A search was made for the strain along [001] under uniaxial stress at which the uniaxial stress of MgO (P4_2/mnm) equals -2.5 GPa to within 0.3 GPa, using PBE as implemented in GPAW 26.7.0. Calculations are available only at -2, -1, +1 and +2 %, so the search is confined to these settings.

The value obtained at +2 %, the starting point, is 2.4 GPa. Because more stretching needs more tensile stress, a result that is too high points to the side of the range where +1 % lies, and the run at that setting gave 1.2 GPa.

Drawing a straight line through the last two points suggests a setting of about -2.1 %. The calculation at -2 %, the nearest possible value, gives -2.7 GPa. This lies within the tolerance, and the search ended there.